Which share of Ti replaced by Zr gives TiSiGe (F222) a lattice parameter b of 8.471 Å, within 0.020 Å? Runs with PBEsol in the unnamed plane-wave code settle it. Runs are possible only at the following settings: 0, 25, 50, 75 and 100 %.

First run: 100 %, result 8.744 Å.

Starting at the extreme setting left a value that is too high. Every remaining setting lies on one side. The next run uses 75 % and gives 8.662 Å.

The last two results, joined by a straight line, hit the target at about 17 %. A run at 25 %, the nearest setting, gives 8.471 Å.

The result lies within the tolerance, so no further run is needed.